Here we're looking for the biaxial strain in the (0001) plane that gives GaSe (P6_3/mmc) a band gap of 0.3 eV, within 0.1 eV. The calculations are done with PBE+D3(BJ) in VASP 6.6.1. Keep in mind that the choices are -2.4, -1.2, 0, +1.2 and +2.4 %. We can't do a run at any other setting.

Our first run is at +1.2 %, and it comes out at 0.6 eV. The value is above the target, but one run doesn't tell us which way to move. At -1.2 % we get 1.1 eV.

The linear estimate from the last two runs puts the target at about +2.6 %. At +2.4 %, the nearest option, we get 0.3 eV. That's within the tolerance of the target, so we can stop here.